We set out to find which of 10 crystals that contain germanium has a density of 6.48 g/cm³, within 0.20 g/cm³, calculating the density with LDA in VASP 6.6.1 for one candidate at a time.

The table below gives the mean atomic mass of each candidate, which was known before the search began.

```
candidate	mean atomic mass (u)
BeGeSb2 (R3m)	81.3
Si9Ge (R3m)	32.5
GeSnPb2C2 (P3m1)	105.0
Ti3Pd3Si2Ge (P-62m)	65.7
Lu2TiGeO6 (R3)	56.6
SiGeN2O (P2_1)	28.9
PbGeO3 (Cm)	65.6
MoSiGe (I4mm)	65.6
CsGe3P3 (Pmc2_1)	63.4
GePbTeC (R3m)	104.9
```

For crystals that contain germanium, previous results indicate that the density tends to be higher where the mean atomic mass is higher, and the choice of the next candidate followed this trend. A first calculation, for MoSiGe, yielded a density of 7.85 g/cm³. That was higher than wanted, so the search continued with Lu2TiGeO6, which has a lower mean atomic mass at 56.6 u. Its result was 7.65 g/cm³. This is too high, so we turned next to a crystal with a lower mean atomic mass, namely Si9Ge, whose mean atomic mass is 32.5 u. It gave 2.70 g/cm³. No crystal matching the target of 6.48 g/cm³ was found. According to the rule that steered the search and the values computed so far, the wanted crystal would have a mean atomic mass somewhere between 32.5 u and 56.6 u, and the untried candidates all lie outside this window. The result closest to it was Lu2TiGeO6's, at 7.65 g/cm³, after three runs in all.